The search covers 12 crystals with the antifluorite structure, with the goal of a Fermi velocity of 9.677 ×10⁵ m/s within 0.300 ×10⁵ m/s. One candidate at a time is calculated with PBE, run in GPAW.

Previous calculations supply the mean nearest-neighbour distance of all candidates, as shown in the table below.

\begin{tabular}{lr}
\hline
candidate & mean nearest-neighbour distance (Å) \\
\hline
Ru2P & 2.403 \\
Mg2Pt & 2.719 \\
Mg2Bi & 3.087 \\
Be2Sn & 2.517 \\
Rh2P & 2.411 \\
Hg2Pt & 2.823 \\
Cd2Pt & 2.788 \\
V2Co & 2.407 \\
Fe2Ni & 2.380 \\
Zn2Pt & 2.583 \\
Ir2P & 2.420 \\
Cu2Ru & 2.489 \\
\hline
\end{tabular}

Earlier results for crystals with the antifluorite structure show that those with a larger mean nearest-neighbour distance mostly have a higher Fermi velocity. This trend guides the choice of the next candidate.

1. The first calculation, for Hg2Pt, yields a Fermi velocity of 10.521 ×10⁵ m/s.
2. To bring the value down toward the target, we move to a smaller mean nearest-neighbour distance with Cd2Pt, whose mean nearest-neighbour distance is 2.788 Å. Its result is 10.568 ×10⁵ m/s.
3. The result for Cd2Pt moved away from the target, contrary to the rule of thumb, so the mean nearest-neighbour distance is evidently not all that counts. The search continues. As the result exceeds the target, we turn to a crystal with a smaller mean nearest-neighbour distance, namely Mg2Pt (2.719 Å), which yields 9.628 ×10⁵ m/s.

The result falls within the tolerance, so this crystal is the one sought, found after three runs.